# Finding the strain along [11-20] under uniaxial stress that gives In4As3P (R3m) the wanted mean nearest-neighbour distance

At what strain along [11-20] under uniaxial stress does In4As3P (R3m) reach a mean nearest-neighbour distance of 2.6113 Å, within 0.0003 Å? To find out, I run calculations with r2SCAN in VASP 6.6.1. The calculations can be set up at -2.4, -1.2, 0, +1.2 and +2.4 %, and at no other settings.

The run at 0 % comes out at 2.6105 Å. So far the result is too low. It is known that stretching a crystal usually moves its atoms apart. That points to +1.2 % as the next setting, and it gives 2.6113 Å. This lies within the tolerance of the target, so the search ends here.